For BaMgSe2 (R-3m), the pressure is varied until the minimum direct gap comes within 0.02 eV of 2.27 eV. All runs use PBE+D4 in CP2K. Calculations can be run at 0, 2, 4 and 6 GPa and at no other settings.

The first run, at 0 GPa, gives 1.97 eV. The search began at the end of the range. That first value was too low. So the remaining settings all lie on one side. Next comes 4 GPa, which gives 2.20 eV. The next setting comes from a straight line through the last two runs, which gives about 5.2 GPa. The nearest available choice is 6 GPa. The run there gives 2.28 eV. This is within the tolerance of the target. The search ends.

All runs described above are listed below in the order they were made.

```
pressure (GPa)  minimum direct gap (eV)
0                                  1.97
4                                  2.20
6                                  2.28
```